I ran PBE in the unnamed code to find the biaxial strain in the plane normal to [001] at which MgS (rock salt) reaches a volume per atom of 17.08 Å³. The tolerance was 0.10 Å³. Any run would have to use one of -4.72, -4.53, -2.2, 0 and +3.66 %.

Starting at 0 %, I got 17.87 Å³. The current value is too high. The relevant fact here is that stretching a crystal usually gives it more volume. Following it, the next setting is −4.53 %. That run gives 16.78 Å³. Drawing a straight line through the last two points puts the target near −3.28 %. The nearest setting I can use is −2.2 %. It gives 17.34 Å³. Between the neighbouring settings −4.53 % and −2.2 %, the result passes through 17.08 Å³. Neither of them lands within the tolerance, though. −2.2 % comes closest, with 17.34 Å³. If the result changed linearly between them, the target would sit at roughly −3.28 %.